A band gap of 6.0 eV, within 0.2 eV, is sought among 12 crystals of two elements. Candidates are calculated one after another with r2SCAN50 in the unnamed code. The table lists the candidates with their known mean atomic mass.

| candidate | structure | mean atomic mass (u) |
|---|---|---|
| GaAs | zinc blende | 72.32 |
| GaSb | zinc blende | 95.74 |
| InAs | zinc blende | 94.87 |
| MgI2 | CdI2 type | 92.70 |
| TlCl | CsCl type | 119.91 |
| NaCl | rock salt | 29.22 |
| ZnSe | zinc blende | 72.18 |
| ZnS | zinc blende | 48.72 |
| KBr | rock salt | 59.50 |
| PbS | rock salt | 119.63 |
| CrBr2 | C2/m | 70.60 |
| CaS | rock salt | 36.07 |

In crystals of two elements, the mean atomic mass and the band gap mostly move in opposite directions, as earlier results show. Those with a higher mean atomic mass thus tend to have a smaller band gap. This guided the search.

The first candidate is InAs. Its band gap is 2.7 eV. The value is too low. The search moves to a lower mean atomic mass. ZnS, with 48.72 u, gives 6.1 eV. This crystal is the one sought. The search needed two runs in total.